The question in this section is which of 14 crystals of space group Imm2 has a minimum direct gap of 0.93 eV, to within 0.20 eV. The minimum direct gap was calculated one candidate at a time with G0W0@PBE in VASP. Before these calculations, the structures were relaxed using a different method, PBE. The following table lists the known mean atomic mass of each candidate.

```
candidate  mean atomic mass (u)
In2Se3                    93.31
Al3SbP2                   44.11
Ga2InN3                   49.38
LaAl2BiO6                 49.78
Zn3SO2                    43.37
Al3Sb2As                  66.56
Ga2SeS2                   56.51
AlGaInN3                  42.26
Si3Ge2Sn                  58.04
Ga2BAs3                   62.50
Al2BAs2P                  40.93
NaNO2                     17.25
LaYAl2O6                  37.78
Ga3AsP2                   57.67
```

In earlier results for crystals of space group Imm2, the mean atomic mass and the minimum direct gap mostly move in opposite directions, with a higher mean atomic mass going with a smaller minimum direct gap, and this guided the choice.

For the first candidate, LaYAl2O6, the minimum direct gap is 6.07 eV. As this is too high, a crystal with a higher mean atomic mass was needed, and In2Se3, at 93.31 u, gives 1.05 eV. As this falls within the tolerance, this crystal is the one sought, and no further crystals were examined.